For Ti4TaW3C4 (Cm), we ask which biaxial strain in the (001) plane gives a density of 10.324 g/cm³, with a tolerance of 0.020 g/cm³, and answer it with PET-MAD-S 1.6 runs in UPET 0.3.1. Runs can be performed at 0, +1, +2 and +3 %, but not at any intermediate setting.

A first run at 0 % gives 10.584 g/cm³. Because stretching a crystal usually lowers its density, a value that is too high points toward +1 %. That run gives 10.457 g/cm³.

A straight line through the last two runs reaches the target at about +2.0 %. The nearest available setting, +2 %, gives 10.331 g/cm³. This matches the target of 10.324 g/cm³ within the tolerance, so the search ends.